Here the search runs over 10 crystals that contain gallium. The aim is an effective electron mass of 0.09 mₑ, within 0.01 mₑ, and each candidate is calculated separately with r2SCAN in the unnamed plane-wave code. For each candidate, the minimum direct gap is already known from previous calculations, and the table below gathers them.

```
candidate,structure,minimum direct gap (eV)
ScGaO3,P6_3/mmc,3.69
Li2GaInO4,C2/m,3.78
Al2GaInO6,P-6m2,2.68
YGa4N5,C2/m,2.03
AlGa2Sb2As,P3m1,0.62
Sc2GaInO6,R3,3.98
Sc4GaInN6,Pm,1.47
GaCuTe2,I-42d,0.72
AlGaAu2O4,R-3m,2.19
GaAuSnS4,I-4,1.27
```

For crystals that contain gallium, previous results indicate that the minimum direct gap and the effective electron mass tend to rise together, those with a larger minimum direct gap mostly having a larger effective electron mass. We use this to pick candidates.

First we calculate ScGaO3, which gives 0.39 mₑ.

To bring the value down, we move to a smaller minimum direct gap and take GaAuSnS4, at 1.27 eV. The calculation gives 0.19 mₑ.

Too high. Following the rule of thumb, we choose AlGa2Sb2As, whose minimum direct gap of 0.62 eV is smaller, and find 0.09 mₑ.

This crystal satisfies the search, which ends here after three runs.